For LiCl (rock salt), we look for the thickness of a film with (110) faces that gives a mean nearest-neighbour distance of 2.4555 Å within 0.0020 Å. Each run is a calculation with PBE in GPAW. Each run must use one of the following settings: 3.6, 9.1, 14.6 and 20 Å.

Starting at 20 Å, the value comes out as 2.4960 Å. An initial value above the target, obtained at the limit of the range, left settings on only one side to try. Next was 14.6 Å: 2.4614 Å. The value moved toward the target without reaching it. Continuing in the same direction, 9.1 Å gives 2.4564 Å. This agrees with the target of 2.4555 Å within the tolerance, which concludes the search after three runs.